## Selecting from crystals that contain oxygen by minimum direct gap

The target is a minimum direct gap of 6.046 eV, with a tolerance of 0.100 eV, among 8 crystals that contain oxygen. Each candidate is calculated in turn with PBEsol+D3 in SIESTA 5.4.2. All structures were first relaxed with PBE, and these relaxed structures were used here.

Already available for all candidates is the mean atomic mass, given in this table.

| candidate | structure | mean atomic mass (u) |
|---|---|---|
| La2AlTlO6 | P4/mmm | 61 |
| AlGaO3 | R3c | 29 |
| LiBiO3 | R-3c | 53 |
| Mg3CdO4 | P3m1 | 31 |
| MgZnO2 | R3m | 30 |
| Cd2SiO4 | Pbam | 45 |
| Mg2ZnCdO4 | P3m1 | 36 |
| SiO2 | P2_12_12_1 | 20 |

Within crystals that contain oxygen, earlier results point to a smaller minimum direct gap for those with a higher mean atomic mass, in most cases. This serves as a guide in the search.

1. A first calculation for Mg2ZnCdO4 yields a minimum direct gap of 0.721 eV.
2. The result falls short of the target. Moving to a lower mean atomic mass, the next candidate is AlGaO3 (29 u), which gives 3.600 eV.
3. A straight line through the last two results puts the target at a mean atomic mass of about 23 u. Of the remaining candidates, SiO2 comes nearest (20 u), and it gives 6.065 eV.

Here the search is complete. This is the crystal that matches 6.046 eV.